Searching crystals of space group R-3c for a chosen minimum direct gap

We search 8 crystals of space group R-3c for one with a minimum direct gap of 4.4 eV, within 0.2 eV. One candidate at a time is calculated with revTPSS in VASP. All structures had first been relaxed with PBEsol. The properties were then calculated with another method. The following table shows each candidate with its known mean atomic mass.

| candidate | mean atomic mass (u) |
|---|---|
| YAlSe3 | 71 |
| KBe2BO3F2 | 17 |
| In2O3 | 56 |
| Lu2O3 | 80 |
| Rh2O3 | 51 |
| LiNbO3 | 30 |
| Al2O3 | 20 |
| LiBiO3 | 53 |

The choice is guided by earlier results for crystals of space group R-3c. In these, the crystals with a higher mean atomic mass mostly have a smaller minimum direct gap. First, LiBiO3 is calculated. The result is a minimum direct gap of 0.9 eV. This is too low, so the next candidate should have a lower mean atomic mass. We take Al2O3, whose mean atomic mass is 20 u. It gives 6.2 eV. Linear estimate from the last two results: mean atomic mass about 31 u. The nearest remaining candidate, LiNbO3 at 30 u, gives 2.7 eV. The search stops after three runs without a result. According to the results so far and the guiding rule, the mean atomic mass of the wanted crystal should lie between 20 u and 30 u. No candidate left untried lies within this interval. The closest value came from LiNbO3: 2.7 eV.